At which pressure does the minimum direct gap of C (diamond) reach 5.717 eV, within 0.006 eV? This is answered here by calculations with LDA in ABINIT 10.8.3. For reference, the available settings are 0, 5, 10, 15 and 20 GPa, and no others.

The first run, at 0 GPa, gives 5.630 eV. Since the first run already used the outermost setting and fell short, only one side of the range is left to try. With 5 GPa, the value comes out at 5.660 eV.

A linear estimate based on the two most recent runs points to about 14.5 GPa. Running at the nearest setting, 15 GPa, gives 5.717 eV. This lies within the tolerance, so the search ends after three runs.